The target is a maximum gap near the Fermi level of 3.517 eV, within 0.100 eV, among 11 boron-doped crystals. The maximum gap near the Fermi level is obtained for one candidate at a time from PBE calculations in the unnamed code.

Values of the distance to the site's neighbours, known from earlier calculations, are tabulated below for all candidates.

```
candidate  crystal structure                     defect  mean distance to neighbours (Å)
SiGe                    P2_1  B-doped, cell of 32 atoms                           2.1247
ZnSb2O4             P4_2/mbc  B-doped, cell of 28 atoms                           2.0079
MgHfSi2O7                 C2  B-doped, cell of 33 atoms                           1.4876
HfZn2SnO6                 R3  B-doped, cell of 40 atoms                           1.4156
SiC                   P6_3mc  B-doped, cell of 32 atoms                           1.9539
Na2CO3                  C2/m  B-doped, cell of 48 atoms                           1.3684
SiGeO4                  Cmmm  B-doped, cell of 48 atoms                           1.9870
Mg3Zn2O5                Immm  B-doped, cell of 50 atoms                           1.8927
SnC                   P6_3mc  B-doped, cell of 36 atoms                           2.2277
Mg4CdO5                 I4/m  B-doped, cell of 40 atoms                           2.0327
Si5GeN8                  I-4  B-doped, cell of 56 atoms                           1.6446
```

Among boron-doped crystals, a larger distance to the site's neighbours has mostly gone with a smaller maximum gap near the Fermi level in earlier results, and the search makes use of this. The search begins with B-doped Mg4CdO5, which gives 1.833 eV. The result lies below the target. Moving to a smaller distance to the site's neighbours, the next candidate is B-doped MgHfSi2O7, at 1.4876 Å, and it gives 4.370 eV. A straight line through the last two results puts the target at a distance to the site's neighbours of about 1.6709 Å. Of the remaining candidates, B-doped Si5GeN8 comes nearest (1.6446 Å), and it gives 3.546 eV. The search is complete, since this crystal meets the target, 3.517 eV.